The task is to find, among 12 crystals of space group P4/mmm that contain oxygen, a crystal whose volume per atom is 10.5 Å³ within 0.3 Å³. Each candidate is computed in turn with SevenNet-l3i5 in SevenNet 0.13.0. The candidates, with their known mean atomic mass, are:

```
candidate   mean atomic mass (u)
BaSrO2                      64.2
HfVCu2O4                    52.6
Ba2HfMnO6                   60.4
NaSr2AuO4                   57.4
Sr2ScNbO6                   40.9
Ba2LaNbO6                   60.2
LuAl2BiO6                   53.4
ZrSn2PbO6                   63.2
RbRu2BiO6                   59.3
Mg2ZrSnO6                   35.5
BaSn2PbO6                   67.8
BaSr2Pb3O9                  71.9
```

To guide the choice, we use a trend from earlier results for crystals of space group P4/mmm that contain oxygen: those with a higher mean atomic mass mostly have a larger volume per atom.

A first calculation on BaSn2PbO6 returns 14.4 Å³.

To bring the value down, HfVCu2O4 is calculated (mean atomic mass 52.6 u, lower): 10.6 Å³.

This is the crystal we were looking for, so the search ends.